### Reaching a chosen density in Nb2O5 (C2/c) by adjusting the share of Nb replaced by Ta

At which share of Nb replaced by Ta does Nb2O5 (C2/c) attain a density of 7.85 g/cm³, within 0.20 g/cm³? PBEsol calculations in the unnamed plane-wave code address this. Runs are available at 0, 25, 50, 75 and 100 % and at no intermediate values.

The first run, at 100 %, gives 8.76 g/cm³. An initial calculation at the limit of the range gave a value above the target. Only settings in one direction are therefore left, and 50 % follows with 7.00 g/cm³.

Linear estimation from the last two points suggests about 74 %, so 75 % is run next, yielding 7.88 g/cm³. This lies within the tolerance of the target, so the search ends after three runs.